The search covers 14 films with (100) faces. The goal is an ionisation energy of 6.27 eV within 0.06 eV, calculated for each candidate in turn with HSE06 in VASP. Before these calculations, another method, PBEsol, relaxed the structures. Previous calculations supply the band gap of all candidates, listed below.

```
candidate        crystal structure                    film  band gap (eV)
Al5As3P2(100)                I-4m2                   4.0 Å           2.69
Ca4P2O(100)                 I4/mmm                   4.5 Å           1.55
BaBiBrO2(100)                 I4mm                   4.1 Å           3.77
AlGa4As4P(100)               I-4m2                   4.0 Å           2.35
YAgTe2(100)                P-42_1m                  13.8 Å           1.51
Hg5TeSe4(100)                I-4m2                   8.8 Å           1.16
Mg3TeSeS(100)                 Imm2                  10.7 Å           2.95
SiO2(100)                   Pna2_1                  10.2 Å           3.99
KMg3Tl2Bi3(100)                  –  7 Å, Tl at the surface           0.61
Cu2AgCl3(100)                I-4m2                   5.7 Å           2.71
Ga2InSb2P(100)               I-4m2                   8.5 Å           0.85
HgTe(100)              zinc blende                  11.5 Å           1.00
TaBiTe4(100)                Pmn2_1                   7.7 Å           0.99
Si2Ge3Sn(100)                I-4m2         4.0 Å, H-capped           2.20
```

The choice follows a trend from earlier results for films with (100) faces. Where the band gap is larger, the ionisation energy is mostly higher as well. AlGa4As4P(100) comes first, with an ionisation energy of 5.78 eV. The value is too low. Next is Mg3TeSeS(100), whose band gap of 2.95 eV is larger, and the result is 6.05 eV. Joining the last two results by a straight line, you expect the target at a band gap of about 3.44 eV. You pick BaBiBrO2(100), at 3.77 eV, and get 6.27 eV. The value is close enough to 6.27 eV, so this crystal is the answer.